The strain normal to the plane of Ag2O (Pn-3m) depends on the biaxial strain in the (001) plane. We seek the setting that gives 4.16 %, within 0.40 %, using calculations with PBEsol in GPAW. The admissible settings for a run are -2, -1, +1 and +2 %. No other values can be treated.

A first calculation at +2 % gives a value of -3.94 %. Because a crystal that is stretched in a plane usually gets thinner across it, a result that is too low tells us on which side of the current setting to look. The next run uses -1 % and yields 1.97 %. Drawing a straight line through the two most recent points, we expect the target at roughly -2.1 %. The closest setting we can use is -2 %. It gives 3.91 %. This agrees with the target within the tolerance, and the search concludes.

The following table gathers the runs just described, arranged in the order in which they were performed.

```
strain (%)	normal strain (%)
2	-3.94
-1	1.97
-2	3.91
```